A crystal with the wanted ionisation energy, picked from films with (110) faces

Goal: find which of 10 films with (110) faces has an ionisation energy of 4.34 eV, within 0.07 eV. We calculate the ionisation energy one candidate at a time with WC in PySCF 2.15.1. Structures come from an earlier relaxation with PBE. From earlier calculations we already know the band gap for every candidate. Here they are:

| candidate | crystal structure | film | band gap (eV) |
|---|---|---|---|
| Li2S(110) | antifluorite | 10.1 Å | 3.535 |
| PbTe(110) | rock salt | 4.6 Å | 1.106 |
| In3SbP2(110) | – | 13 Å, Sb at the surface | 0.319 |
| InAs(110) | zinc blende | 8.7 Å | 0.764 |
| InP(110) | – | 13 Å, P at the surface | 0.946 |
| ZnSe(110) | – | 12 Å, Se at the surface | 1.577 |
| CsKSnCl6(110) | F-43m | 11.2 Å | 2.558 |
| BN(110) | zinc blende | 6.4 Å | 2.146 |
| Zn3Se2S(110) | – | 12 Å, S at the surface | 1.507 |
| Zn3TeSe2(110) | – | 12 Å, Te at the surface | 1.294 |

Earlier results for films with (110) faces show that those with a larger band gap mostly have a higher ionisation energy, which helps pick the next candidate. First candidate: InAs(110), with an ionisation energy of 4.92 eV. Since the value exceeds the target, the next candidate is In3SbP2(110), whose band gap is smaller at 0.319 eV. Its result is 4.29 eV. This one fits 4.34 eV within the tolerance, so the search ends here after two runs.